The band gap of crystals with the half-Heusler structure and the closest match to a target

A band gap of 1.524 eV, within 0.030 eV, is the target for a search among 10 crystals with the half-Heusler structure. The calculations use SCAN in VASP, one candidate after another.

The following table lists the formation energy for every candidate, taken from earlier calculations.

| candidate | formation energy (eV/atom) |
|---|---|
| MgAuSn | −0.656 |
| PdPtSi | −0.834 |
| InNiBi | −0.031 |
| ThPdSn | −1.032 |
| LuAuSn | −1.065 |
| ThNiSn | −0.776 |
| PtSiGe | −0.061 |
| ZrPtGe | −1.322 |
| LiInSn | −0.347 |
| ThPtSn | −1.314 |

For crystals with the half-Heusler structure, earlier results link a higher formation energy to a smaller band gap in most cases. The choice of the next candidate follows this trend.

The first candidate is LuAuSn, with a band gap of 0.266 eV.

The result is too low. A crystal with a lower formation energy follows, ZrPtGe at −1.322 eV/atom, and gives 1.513 eV.

This is the crystal that was looked for, and the search stops here.